The volume per atom of MnFeNi6 (P4/mmm) depends on the biaxial strain in the (001) plane. Using MEAM in LAMMPS, we search for the setting that brings it to 11.422 Å³, within 0.010 Å³. The setup permits calculations at -0.8, 0, +0.8 and +1.6 %, and no other values can be chosen.

We begin at +0.8 % and obtain 11.347 Å³. Because the current value is too low and stretching a crystal usually gives it more volume, the setting is moved accordingly. The run at +1.6 % gives 11.422 Å³. With this value the target of 11.422 Å³ is met within the tolerance, and the search is finished.